## Search over strain along [1-100] under uniaxial stress for the target transverse strain of ZnSnSbAs (R3m)

This entry tracks a search for the strain along [1-100] under uniaxial stress that brings the transverse strain of ZnSnSbAs (R3m) to 0.26 %, within 0.05 %, using PBEsol calculations in the unnamed code. Calculations are available only at the following settings: -2, -1, +1 and +2 %.

Starting from +2 %, the first result is -0.51 %. The value so far is too low. Since a crystal that is stretched in one direction usually shrinks across it, the next setting to try is +1 %, which gives -0.26 %. From the last two runs, a linear estimate places the target at about -1.1 %. At -1 %, the closest available setting, the result is 0.27 %. That meets the target within the tolerance, which ends the search after three runs.